# Screening crystals that contain aluminium for a target volume per atom

The target is a volume per atom of 21.977 Å³ within 0.600 Å³. Candidates are 13 crystals that contain aluminium, calculated successively with rVV10 in the unnamed code.

Already known for all candidates is the mean atomic mass, shown below.

```
candidate  structure  mean atomic mass (u)
AlGa2B2N5       Imm2                    26
MnAlCl2O2       Pmm2                    31
AlBPN          P-6m2                    21
AlB3Sb4         C2/m                    68
AlCl3            R-3                    33
ScAl2InN4       P3m1                    34
AlInP2        Pmc2_1                    51
AlBSeC          P3m1                    32
AlSiTe          R-3m                    61
AlBSb2          Amm2                    70
AlN         wurtzite                    20
AlBSb2          C2/m                    70
Al2Ge2Se5      P-3m1                    66
```

Earlier results show that crystals that contain aluminium with a higher mean atomic mass mostly have a larger volume per atom. The selection follows this trend.

AlGa2B2N5 is tried first, with a volume per atom of 9.110 Å³.

The result falls short of the target. Next is AlB3Sb4, with a higher mean atomic mass of 68 u, which yields 21.489 Å³.

This crystal meets the target of 21.977 Å³, ending the search after two runs.